At which biaxial strain in the (0001) plane does the mean nearest-neighbour distance of AlCuTe2 (P3m1) reach 2.5438 Å, to within 0.0020 Å? Calculations with PET-OMAD-S in UPET 0.3.1 can answer that. The calculations can only be run at a fixed set of settings: -3, -2, -1 and 0 %.

The search opens at 0 %, with a result of 2.5547 Å.

The result so far is too high, and physics points the way: stretching a crystal usually moves its atoms apart. Moving accordingly to −2 % gives 2.5324 Å.

The last two points, joined by a straight line, suggest about −1.0 %. Taking the nearest setting, −1 %, the result is 2.5429 Å.

Close enough: the search is complete.